### Which of the crystals that contain caesium has the wanted maximum zone-centre phonon frequency without LO shift

The target is a maximum zone-centre phonon frequency without LO shift of 125.31 cm⁻¹, with a tolerance of 10.00 cm⁻¹. The candidates are 11 crystals that contain caesium. The maximum zone-centre phonon frequency without LO shift comes from PET-MAD-S 1.6 calculations in UPET, one crystal at a time.

Known values of mean atomic mass for the candidates:

\begin{tabular}{lrr}
\hline
candidate & structure & mean atomic mass (u) \\
\hline
CsRbInAgCl6 & F-43m & 65 \\
CsRbPb2Cl6 & P4/mmm & 85 \\
CsLaCdN2 & Cmc2\_1 & 82 \\
Cs3Na2Cl5 & P4/mmm & 62 \\
Cs2CdPbI6 & Fm-3m & 135 \\
CsRbPb2Br6 & P4/mmm & 111 \\
Cs2CdAu4S4 & Ibam & 118 \\
CsRbPb2F6 & P4/mmm & 75 \\
Cs2HBr & P4/mmm & 87 \\
CsRbPb2I6 & P4/mmm & 139 \\
Cs2SnF6 & Fm-3m & 55 \\
\hline
\end{tabular}

Within crystals that contain caesium, the maximum zone-centre phonon frequency without LO shift is mostly lower where the mean atomic mass is higher. Earlier results show this trend. It guides which candidate comes next. The first run is for Cs2HBr. Its maximum zone-centre phonon frequency without LO shift is 468.98 cm⁻¹. Above the target. The search turns to CsRbPb2I6, whose mean atomic mass is 139 u, a higher value. Its result is 122.86 cm⁻¹. The search ends with this crystal, after two runs. Its result is within the tolerance.